Finding the share of Sb replaced by Bi that gives MnCoSb4 (P2/m) the wanted maximum atomic spin moment

Using PBE in VASP 6.6.1, we look for the share of Sb replaced by Bi at which the maximum atomic spin moment of MnCoSb4 (P2/m) equals 2.748 μB to within 0.040 μB. Keep in mind that calculations are available only at 0, 25, 50, 75 and 100 %, so the answer has to be one of these settings.

Starting at 0 %, we find 2.390 μB.

A value that is too low at an extreme setting leaves only one direction open. Accordingly, 25 % was examined next, and it gave 2.535 μB.

The linear estimate through the last two runs is about 62 %. At 50 %, the nearest setting available, the result is 2.752 μB.

That is close enough to the target of 2.748 μB, and the search ends after three runs.

For reference, here are all the runs in the order they were carried out.

| share replaced (%) | max. spin moment of an atom (μB) |
|---|---|
| 0 | 2.390 |
| 25 | 2.535 |
| 50 | 2.752 |